Goal: find the pressure at which Ni2SbAs (P-6m2) has a density of 8.584 g/cm³, give or take 0.020 g/cm³. Method: PBE in VASP 6.6.1. The settings we could run are 0, 2, 4 and 8 GPa. Nothing in between was computed.

Run 1 at 0 GPa comes out at 8.091 g/cm³.

The value so far is too low. Since pressure raises the density, the next run goes to 2 GPa, which gives 8.221 g/cm³.

Drawing a straight line through the last two results puts the target near 7.6 GPa. I ran the nearest setting, 8 GPa, and got 8.572 g/cm³.

Close enough to the target of 8.584 g/cm³. Done after three runs.